At what biaxial strain in the (001) plane does InS (Pnnm) attain a minimum direct gap of 1.38 eV, to within 0.01 eV? Calculations with PBEsol in VASP are used to answer this. Within this study, a crystal can be evaluated at -2.25, -1.5, -0.75 and 0 % only.

At 0 %, the initial calculation yields 1.46 eV.

The first run used the extreme setting, and the value it gave is too high. Only settings on one side of the range remain, so -1.5 % is tried next. It gives 1.29 eV.

A linear estimate from the last two runs places the target near -0.71 %. The closest setting available is -0.75 %, which yields 1.38 eV.

This value satisfies the tolerance, and the search therefore ends.